## Screening crystals that contain magnesium for a target formation energy

Task: find which of 8 crystals that contain magnesium has a formation energy of −0.9429 eV/atom, within 0.0600 eV/atom. The formation energy is calculated for one candidate at a time with PBEsol in the unnamed code. The mean atomic mass is available for all candidates beforehand:

\begin{tabular}{lrr}
\hline
candidate & structure & mean atomic mass (u) \\
\hline
Mg2Ge3 & C2/m & 53 \\
MgSO4 & Cmcm & 20 \\
MgZnSe2 & R3m & 62 \\
Sr2MgCd3Bi2Sb2 & Cm & 120 \\
MgAlGaO4 & Cm & 26 \\
MgZnO2 & R3m & 30 \\
Mg2ZnCdO4 & P3m1 & 36 \\
MgZnS2 & R3m & 38 \\
\hline
\end{tabular}

In earlier results on crystals that contain magnesium, mean atomic masses and formation energies mostly rise together, a higher mean atomic mass going with a higher formation energy. The search relies on this.

First, Mg2ZnCdO4 is calculated. Its formation energy is −1.9214 eV/atom. This is too low, so the next candidate has a higher mean atomic mass: MgZnSe2, with 62 u. It gives −0.9262 eV/atom. This crystal is the one sought, and the search ends.